Calculations with PET-OMat-S, run in UPET 0.3.1, are used to find the strain along [11-20] under uniaxial stress that brings the transverse strain of AlGa5N6 (P31m) to -0.217 %, allowing 0.040 % either way. The calculations can only be run at a fixed set of settings, however: -2, -1, +1 and +2 %.

The first run, at -1 %, gives 0.211 %. So far the value is too high. Since a crystal that is stretched in one direction usually shrinks across it, the next setting to try is +1 %, which gives -0.210 %. Close enough to the target of -0.217 %, that result ends the search.